Pressure needed for KYS2 (R-3m) to reach a target minimum direct gap

At which pressure does the minimum direct gap of KYS2 (R-3m) come to 3.100 eV, within 0.006 eV? PBE calculations in GPAW with local orbitals were used to find out. Only the settings 0, 1, 2 and 3 GPa were available for runs.

The starting point was 0 GPa. The result was 3.168 eV. The initial setting was at one end of the range, and the result was too high. All remaining candidates lay on one side of it. The next run used 1 GPa and gave 3.136 eV. A straight-line estimate through the last two results gave roughly 2.1 GPa. Rounded to the nearest available setting, 2 GPa, this yielded 3.097 eV. The tolerance was met, and the search ended here.